This search varies the biaxial strain in the (0001) plane for AlGa6As4P3 (R3m). The target is a minimum direct gap of 1.06 eV, give or take 0.02 eV. The calculations use RPBE in SIESTA. The crystal structures were relaxed beforehand with PBEsol. Calculations can be done for -1, 0, +1 and +2 % and for no other setting.

The search begins with a run at 0 %, which gives 1.19 eV. This lies above the target. A second run at +1 % should show which way to go. It yields 1.07 eV. This is close enough to the target of 1.06 eV. The search is complete.